You wanted to know which of the 9 crystals of four elements has a formation energy of -1.4835 eV/atom, within 0.0500 eV/atom. Since the formation energy has to be calculated for one candidate at a time, I ran them one after another with PBE in VASP 6.6.1. From earlier calculations, the mean nearest-neighbour distance of each candidate is already known, as the table below shows.

```
candidate    structure  mean nearest-neighbour distance (Å)
Al2GaP2N         I-4m2                                 2.18
Sc2AlGaSe6          R3                                 2.60
TiIr2WO8            Pm                                 1.96
CaScSiH          P-6m2                                 2.39
Cu3Pt3SnSb        Pmm2                                 2.70
Mg5Hg3Se4S4        R3m                                 2.55
RbCd3HgAs3        Pmm2                                 2.89
CuAuPtSn         F-43m                                 2.80
ZrHfTaN3          P3m1                                 2.24
```

For crystals of four elements, earlier results show the mean nearest-neighbour distance and formation energy mostly rise together: where the mean nearest-neighbour distance is larger, the formation energy is mostly higher as well. That guided the choice. To begin with I took Cu3Pt3SnSb, which gave -0.1557 eV/atom. That is too high, so next I took a crystal with a smaller mean nearest-neighbour distance: TiIr2WO8, whose mean nearest-neighbour distance is 1.96 Å. It gave -1.6209 eV/atom. To bring the value up, the next candidate needed a larger mean nearest-neighbour distance, so I took ZrHfTaN3 (2.24 Å), which gave -1.4638 eV/atom. That matches -1.4835 eV/atom, so this crystal is the one the search was after.